Crystals that contain yttrium screened for a target effective hole mass

We search 12 crystals that contain yttrium for one whose effective hole mass equals 0.195 mₑ within 0.030 mₑ. Each candidate requires a calculation with PBEsol, carried out in SIESTA 5.4.2.

Values of the minimum direct gap from earlier calculations are available for all candidates and are listed below.

| candidate | structure | minimum direct gap (eV) |
|---|---|---|
| La5YO9 | Cm | 3.909 |
| YSc2InN4 | P2/m | 0.682 |
| LuYAl2O6 | P4/mmm | 3.577 |
| Y2ScAlO6 | R-3 | 4.380 |
| LuYO3 | P2_1/m | 4.157 |
| Y2Sc3InN6 | P3m1 | 1.071 |
| YAl3N4 | C2/m | 2.020 |
| YSc2InN4 | I-4m2 | 0.632 |
| YAlN2 | P4/mmm | 0.432 |
| Y2Se3 | Immm | 1.743 |
| YScAl2O6 | Fm-3m | 1.754 |
| YScInN3 | I4mm | 0.554 |

Earlier results for crystals that contain yttrium show that those with a larger minimum direct gap mostly have a larger effective hole mass. This guides the choice of the next candidate. For YScInN3, taken first, the result is 0.360 mₑ. The value is above the target, which points to a smaller minimum direct gap. Accordingly, YAlN2 (minimum direct gap 0.432 eV) is calculated and gives 0.204 mₑ. With this value the target of 0.195 mₑ is met within the tolerance, and this crystal is taken as the one sought.